### Finding the biaxial strain in the (0001) plane that gives WMoSe4 (P-6m2) the maximum zone-centre phonon frequency without LO shift we want

I searched for the biaxial strain in the (0001) plane at which the maximum zone-centre phonon frequency without LO shift of WMoSe4 (P-6m2) is 344.8 cm⁻¹, give or take 0.7 cm⁻¹, using PBE+D3(BJ) in GPAW. Keep in mind that the calculations can only be done at -1.5, 0, +1.5 and +3 %.

The run at 0 % came first, with 349.5 cm⁻¹. Too high, but with only one run I couldn't tell which way to move. A second run at +1.5 % gave 345.2 cm⁻¹. With that, the target of 344.8 cm⁻¹ is met within the tolerance, and the search is done.